# Tuning the strain normal to the plane of ZrN (rock salt) through the biaxial strain in the (001) plane

Here the task is to find which biaxial strain in the (001) plane gives ZrN (rock salt) a strain normal to the plane of 1.24 %, within 0.10 %, and PBE calculations in VASP do the work. Keep in mind, though, that runs are possible at -3, -1.5, +1.5 and +3 % and nowhere in between.

Our opening run at +3 % yields -1.26 %. The value so far is too low, and since a crystal that is stretched in a plane usually gets thinner across it, the next setting to try is -1.5 %, which gives 0.64 %.

The linear estimate from the last two runs is about -2.9 %. We take -3 %, as close as we can get, which gives 1.27 %. That result is within the tolerance, and the search ends.

The following table lists each of these runs, from the first one to the last.

| strain (%) | normal strain (%) |
|---|---|
| 3 | -1.26 |
| -1.5 | 0.64 |
| -3 | 1.27 |